Searching crystals that contain magnesium for a target minimum direct gap

Among 13 crystals that contain magnesium, we want the one that reaches a minimum direct gap of 4.807 eV, within 0.100 eV. We compute the minimum direct gap with HSE06@PBE in GPAW, one crystal after another. The geometry comes from another method: we relax each crystal structure with PBE before computing anything else. For each candidate, the mean atomic mass is already known. Here it is:

\begin{tabular}{lrr}
\hline
candidate & structure & mean atomic mass (u) \\
\hline
Y2MgTe4 & P-6m2 & 101.8 \\
MgCdS2 & R-3m & 50.2 \\
MgIn4CdO8 & F-43m & 51.7 \\
MgC2 & I4/mmm & 16.1 \\
Mg3Zn2CdO6 & P3m1 & 34.3 \\
MgSnO2 & P3m1 & 43.8 \\
MgZn2S3 & P3m1 & 41.9 \\
Mg3ZnSi2O8 & R-3m & 23.0 \\
Mg3Zn5O8 & Cm & 33.0 \\
MgCd7Te5Se3 & Cm & 105.4 \\
LiMgP & P4/nmm & 20.7 \\
MgZnO2 & P4/mmm & 30.4 \\
SrMgSO & R3m & 40.0 \\
\hline
\end{tabular}

Earlier results for crystals that contain magnesium show that those with a higher mean atomic mass mostly have a smaller minimum direct gap. We use that to pick which candidate to try.

We start with MgSnO2, and its minimum direct gap comes out at 1.687 eV. Since we're below the target, we try MgC2, with its lower mean atomic mass of 16.1 u. It gives 4.766 eV. This crystal fits 4.807 eV, and the search ends here after two runs.